We want the Debye temperature of CsH (rock salt) to be 183.06 K, within 3.00 K. The question is which share of Cs replaced by Rb gives this. Calculations with PBEsol in VASP answer it. Calculations are available only at 0, 25, 50, 75 and 100 %.

At 0 %, the first calculation gives 151.37 K. Since the first run sits at the end of the range and gives a value that is too low, only one direction is open. We try 25 %. This gives 160.27 K.

Fit a straight line to the last two points. The target falls at about 89 %. So the next run is at 100 %. It gives 201.88 K. Draw a straight line through the last two results. It meets the target near 66 %. We run at 75 %, the closest setting. The result is 184.89 K. The target of 183.06 K is reached within the tolerance. The search ends after four runs.